### Finding the biaxial strain in the (001) plane that gives ZrHf2TiO8 (C2/m) a desired volume per atom

The question here is at which biaxial strain in the (001) plane the volume per atom of ZrHf2TiO8 (C2/m) reaches 12.398 Å³, within 0.007 Å³. Calculations with MACE-MPA-0 in MACE are used to answer it. Calculations are available only at the following settings: 0, +0.5, +1 and +1.5 %.

A first calculation at 0 % yields 12.349 Å³.

The value so far is too low. Since stretching a crystal usually gives it more volume, the next setting to try is +0.5 %, which gives 12.396 Å³. The result lies within the tolerance of the target value, so no further runs are needed.